A crystal is sought among 10 crystals of three elements whose bulk modulus lies within 5.0 GPa of 193.1 GPa. The candidates are calculated in turn with PET-OMAD-S, run in UPET 0.3.1. Values of volume per atom, known from earlier calculations, are as follows for each candidate.

| candidate | structure | volume per atom (Å³) |
|---|---|---|
| GePb2C | P3m1 | 24.6 |
| Ge5Sn2Pb3 | R3m | 30.4 |
| InAlN2 | Pmc2_1 | 12.8 |
| Hf3WO8 | P-4m2 | 10.5 |
| SrAuO2 | P4/mmm | 14.8 |
| AlGa3Sb4 | R3m | 28.7 |
| TiV2Si6 | C222 | 12.9 |
| Sn8Te7S | Pmmm | 30.1 |
| BaZrSe3 | Pnma | 26.6 |
| Ge7Sn3Pb2 | Cm | 28.6 |

For crystals of three elements, earlier results suggest that a larger volume per atom usually comes with a lower bulk modulus, so the choice follows that trend.

The calculation for Sn8Te7S, the first candidate, gives a bulk modulus of 50.2 GPa. This is too low, so a crystal with a smaller volume per atom is taken next: Hf3WO8, with 10.5 Å³. It gives 196.0 GPa. Its result lies within the tolerance, so this is the crystal that was looked for.